**Biaxial strain in the (0001) plane needed to reach a target density for ZrS2 (CdI2 type)**

At which biaxial strain in the (0001) plane does the density of ZrS2 (CdI2 type) reach 4.23 g/cm³, within 0.01 g/cm³? Calculations with LDA in GPAW 26.7.0 answer this. Sampling is restricted to -2.4, -1.6, -0.8 and 0 %, with nothing in between.

First run: -2.4 %, giving 4.28 g/cm³. So far the result is too high. Because stretching a crystal usually lowers its density, the search turns to -0.8 %. The run there gives 4.16 g/cm³. Following a straight line through the last two runs leads to about -1.73 %. At -1.6 %, nearest to that, the result is 4.22 g/cm³. The target of 4.23 g/cm³ is met within the tolerance, and the search is complete after three runs.